Which of these 14 films with (110) faces reaches an electron affinity of 4.2 eV? A miss of up to 0.1 eV is allowed. We compute the electron affinity of one candidate after another, using PBEsol in Quantum ESPRESSO.

Below is the band gap for each candidate. These values come from earlier calculations.

| candidate | crystal structure | film | band gap (eV) |
|---|---|---|---|
| Al5In2N7(110) | – | 11 Å, In at the surface | 0.426 |
| NaAgCl2(110) | P4/mmm | 11.0 Å | 1.363 |
| HgS(110) | zinc blende | 6.2 Å | 0.813 |
| Al7Sb2As5(110) | – | 14 Å, Sb at the surface | 0.219 |
| InCuTe2(110) | I-42d | 8.7 Å | 0.756 |
| CuBS2(110) | I-42d | 7.0 Å | 1.414 |
| InCuSe2(110) | I-42d | 4.1 Å | 1.308 |
| LiF(110) | rock salt | 4.3 Å | 5.749 |
| GaP(110) | – | 10 Å, P at the surface | 0.858 |
| ZrNF(110) | half-Heusler | 3.6 Å | 3.545 |
| Sc3InN4(110) | P4/mmm | 6.8 Å | 1.195 |
| PbSe(110) | rock salt | 17.4 Å | 0.632 |
| NaPN2(110) | I-42d | 7.0 Å | 2.903 |
| Si(110) | C2/m | 13.9 Å, H-capped | 0.985 |

Earlier results for films with (110) faces show a pattern. Those with a larger band gap mostly have a smaller electron affinity. This guides our choice.

The first candidate is ZrNF(110). Its electron affinity comes out at 2.1 eV. Too low. The next candidate should have a smaller band gap. We take PbSe(110) (0.632 eV), which gives 4.0 eV. Drawing a straight line through the last two results suggests a band gap of about 0.325 eV. Next is Al5In2N7(110), which comes nearest with 0.426 eV. It returns 4.2 eV. That is the crystal we wanted. It took three runs.